## A wanted Debye temperature sought among crystals of space group Cmmm

Among 9 crystals of space group Cmmm, one with a Debye temperature of 399.2 K, within 10.0 K, is sought. The Debye temperature is calculated for one candidate after another with LDA in GPAW.

Values of the volume per atom, obtained in earlier calculations, are given for each candidate in the following table.

```
candidate   volume per atom (Å³)
Li5Mg3                     18.99
HfGeO4                     10.74
TiSiO4                      8.95
SrCaFe4As4                 16.03
SrCaRu4P4                  16.08
GeSnO4                     10.47
ScZrCo4Si4                 12.94
TiTaAl6                    15.22
ZrGeO4                     10.82
```

It is known from earlier results for crystals of space group Cmmm that the Debye temperature is mostly lower when the volume per atom is larger. The search is directed accordingly. For GeSnO4, taken first, the Debye temperature is found to be 621.6 K. The value lies above the target. The next candidate, TiTaAl6, has a larger volume per atom (15.22 Å³) and yields 592.4 K. The result exceeds the target, and a candidate with a larger volume per atom is therefore chosen, namely Li5Mg3 (18.99 Å³). It yields 398.5 K. The target is met by this crystal, so no further candidates are examined.